**Which pressure gives InSb (zinc blende) the right mean nearest-neighbour distance**

The question here is at which pressure the mean nearest-neighbour distance of InSb (zinc blende) reaches 2.81 Å, within 0.01 Å. We'll answer it with PBE calculations in GPAW. The runs are limited to 0, 2, 4, 6 and 8 GPa, with nothing in between.

Our first run is at 0 GPa, and it comes out at 2.86 Å. So far the result is too high. The physics helps here: pressure usually brings the atoms closer together. Following that, we pick 2 GPa, which comes out at 2.82 Å. So we're within the tolerance, and that ends the search.